### Data on Al4C3 (R-3m): pressure and the resulting density

The aim is to find the pressure at which the density of Al4C3 (R-3m) reaches 3.04 g/cm³, to within 0.01 g/cm³. The density is calculated with PBEsol in VASP 6.6.1. Calculations are available only at the following settings: 0, 4, 8, 12 and 16 GPa.

Starting at 0 GPa, the result is 2.97 g/cm³. Because pressure raises the density, a value that is too low points the search towards 8 GPa, where the result is 3.11 g/cm³.

The last two runs, joined by a straight line, point to about 4.0 GPa. The nearest setting that can be used is 4 GPa, giving 3.04 g/cm³. This value is acceptable, being within the tolerance, and the search concludes with three runs in all.